## Thickness of a film with (110) faces required for a given minimum direct gap of InAs (zinc blende)

Target: minimum direct gap of InAs (zinc blende) equal to 0.82 eV ± 0.02 eV, varying the thickness of a film with (110) faces. Method: WC, run in GPAW 26.7.0. The atomic positions and cell shapes come from an earlier relaxation with PBE. Calculations are available only at the following settings: 6.6, 8.7, 10.9 and 13.1 Å.

The search begins at 8.7 Å, where the value obtained is 0.75 eV. The value is below the target. To find which way the setting must move, a second run is made at 10.9 Å, which gives 0.53 eV. Because the last step increased the distance to the target, the next run is made on the other side, at 6.6 Å. It yields 0.81 eV. The result lies within the tolerance, so the search ends here.